Pressure as a control on the lattice parameter c of CoAg (R-3m)

For CoAg (R-3m), the goal is a lattice parameter c of 13.275 Å within 0.010 Å, and the pressure that gives it is sought through PBEsol calculations in VASP. Only the settings 0, 2, 4, 6 and 8 GPa were available for the runs.

At 0 GPa, the first run yields 13.317 Å.

So far the result is too high, and because pressure usually shortens the lattice parameters, the search moves to 2 GPa. There the calculation gives 13.247 Å. The search ends without a match. Settings 0 GPa and 2 GPa are neighbours and their results bracket 13.275 Å, yet both fall outside the tolerance. Of the two, 2 GPa comes closest at 13.247 Å. Linear interpolation puts the target at about 1.2 GPa.